This search fixes the pressure for which Lu2Ge2O5 (P-3m1) reaches a band gap of 1.177 eV, give or take 0.020 eV. Calculations: HSE06@PBE, GPAW 26.7.0. Before these calculations, another method, PBE, relaxes the crystal structures. The setup allows runs at 0, 3, 6, 9 and 12 GPa and at no other settings.

We start at 0 GPa and get 1.577 eV.

The value from the first run, at an end of the range, is too high. The search therefore continues on the remaining side with 3 GPa, and the result is 1.464 eV.

From the last two runs a straight line gives roughly 10.6 GPa. We take 12 GPa as the nearest setting. Result: 1.173 eV.

That is within the tolerance. The search takes three runs in total.